Which of 11 crystals that contain lead has a maximum zone-centre phonon frequency without LO shift of 683.3 cm⁻¹, within 30.0 cm⁻¹? To answer this, PBEsol calculations are run in VASP on one candidate after another. For each candidate, the volume per atom is already known from earlier calculations. These values are listed below.

```
candidate,structure,volume per atom (Å³)
Pb4TeSe2S,C2/m,28.86
PbS2,Fd-3m,25.63
PbHCl,P4/nmm,18.52
SrZrTiPbO6,Pmm2,13.33
Ca2PbO4,I4/mmm,15.07
Cs2VPbCl6,Fm-3m,29.06
SrHf2PbO6,Fm-3m,13.80
PbHF,half-Heusler,16.23
Sn2PbSe3,P-3m1,26.97
SrTi2PbO6,Amm2,12.08
PbSnS2,P4/mmm,24.76
```

For crystals that contain lead, it is known from earlier results that the volume per atom and the maximum zone-centre phonon frequency without LO shift mostly move in opposite directions: those with a larger volume per atom tend to have a lower maximum zone-centre phonon frequency without LO shift. This served as a guide in choosing. Starting with SrZrTiPbO6, the calculated maximum zone-centre phonon frequency without LO shift is 786.3 cm⁻¹. The value exceeds the target, and the search therefore moves to a larger volume per atom. For PbHF, with a volume per atom of 16.23 Å³, the result is 636.5 cm⁻¹. A straight line through the last two results puts the target at a volume per atom of about 15.32 Å³. Of the remaining candidates, Ca2PbO4 comes nearest, with 15.07 Å³, and it gives 667.5 cm⁻¹. This crystal is therefore the one that was sought, found after three runs.